For ScNbAs2 (P-6m2), the task is to find the pressure at which the change in volume per atom comes to -6.8 %, give or take 0.2 %. The runs were done with PBEsol in VASP 6.6.1. Keep in mind that we can only run the calculations at 2.5, 5, 7.5 and 10 GPa, so the answer has to be one of those settings.

I started at 2.5 GPa, which gives -1.9 %. Starting at an extreme setting has a useful consequence here: the value was too high, so every remaining candidate lies on the same side. The next run used 5 GPa and returned -3.7 %.

A linear estimate from the last two runs suggests 9.3 GPa. I ran the nearest available setting, 10 GPa, and got -6.7 %. Since this is within the tolerance, the search is finished, with three runs in total.